Selection from crystals that contain tungsten on the basis of minimum direct gap

The task is to find which of 12 crystals that contain tungsten has a minimum direct gap of 3.1 eV, to within 0.1 eV. The minimum direct gap is calculated for one candidate at a time with vdW-DF-cx in SIESTA. Values of mean nearest-neighbour distance from earlier calculations are available for all candidates and are given here.

```
candidate          mean nearest-neighbour distance (Å)
Li2TiWO6 (R3)                                   1.8877
W2SeS3 (Cm)                                     2.4368
WO3 (Cmcm)                                      1.8228
WS2 (P6_3/mmc)                                  2.4169
WMo2Te4Se2 (P3m1)                               2.6808
W2Se3S (P3m1)                                   2.5137
WTeSe (P6_3mc)                                  2.6295
WMoSe4 (P-6m2)                                  2.5544
Li2HfWO6 (R3)                                   1.9588
WTe2 (P6_3/mmc)                                 2.7484
WSeS (P-6m2)                                    2.4875
Li2ZrWO6 (R3)                                   1.9613
```

In crystals that contain tungsten, earlier calculations show the minimum direct gap tending to be smaller when the mean nearest-neighbour distance is larger. Candidates are chosen with this in mind. First candidate: WS2, giving a minimum direct gap of 1.9 eV. This is below the target, so a crystal with a smaller mean nearest-neighbour distance was chosen next: Li2HfWO6, whose mean nearest-neighbour distance is 1.9588 Å. It gives 3.1 eV. That matches the target of 3.1 eV, so this is the crystal being looked for.